Which of these 11 crystals of space group Cm reaches a band gap of 3.1 eV within 0.1 eV? Running them in turn with PBEsol in VASP 6.6.1.

Below is the formation energy for every candidate, taken from earlier calculations.

| candidate | formation energy (eV/atom) |
|---|---|
| In2CdSnAsP3 | -0.14 |
| Al3Ga2P4N | -0.54 |
| Al2GaIn2SbAs4 | -0.24 |
| SiGe8Sn | 0.03 |
| ZnCdHg2Te4 | -0.25 |
| MgHfAl4N6 | -1.46 |
| AlB2AsN2 | -0.66 |
| ZrHfSi3Ge | -0.68 |
| Cs4LiV2AgO8 | -2.09 |
| GeSn4Pb7 | 0.23 |
| B4P3N | -0.31 |

Among crystals of space group Cm, earlier results link a higher formation energy to a smaller band gap in most cases. The choice follows this.

Started with SiGe8Sn. Got 0.0 eV. Under target, so lower formation energy next. Candidate Cs4LiV2AgO8, formation energy -2.09 eV/atom. Result: 3.1 eV. This is the one. We stop here.